This search concerns Ce2Br3Cl3 (Pm) and its volume per atom. The target is 29.249 Å³, with a tolerance of 0.009 Å³. The setting to vary is the strain along [010] under uniaxial stress, and the runs use PET-OMat-S in UPET 0.3.1. We can run calculations at the following settings only: -3.6, -2.4, -1.2 and 0 %.

The first run is at -3.6 %. It gives 29.469 Å³.

With the starting setting at the edge of what is available and its result above the target, the search can only proceed in one direction. It moves to -2.4 %, where the calculation returns 29.356 Å³.

The last two runs define a straight line. That line meets the target at about -1.3 %. The next run is at the nearest available setting, -1.2 %, and gives 29.267 Å³.

The last step moved toward the target but fell short. So the next setting is 0 %, further along. The result is 29.223 Å³.

The search ends without a match. The target 29.249 Å³ falls between the results of the neighbouring settings -1.2 % and 0 %. Neither lies within the tolerance. The best of the two is -1.2 %, at 29.267 Å³. Interpolating linearly, the target would be reached near -0.7 %.